Our task is to find the biaxial strain in the (001) plane at which LiCrRu2 (Heusler) has a density of 8.82 g/cm³, within 0.01 g/cm³. Calculations with PBE, run in VASP, will answer it. Only the settings -1, -0.5, 0, +0.5 and +1 % are open to calculation, and no values in between can be tried.

Starting at 0 %, we find 8.77 g/cm³. So far the value is too low. Physics gives a clear hint here: stretching a crystal usually lowers its density. Following that hint, we move to −1 % and obtain 8.85 g/cm³. Drawing a straight line through the last two results, we expect the target at roughly −0.63 %. We run at −0.5 %, the closest available setting, and obtain 8.81 g/cm³. That is close enough to the target of 8.82 g/cm³, so we stop.

The table below lists all runs described above, in the order in which they were carried out.

| strain (%) | density (g/cm³) |
|---|---|
| 0 | 8.77 |
| −1 | 8.85 |
| −0.5 | 8.81 |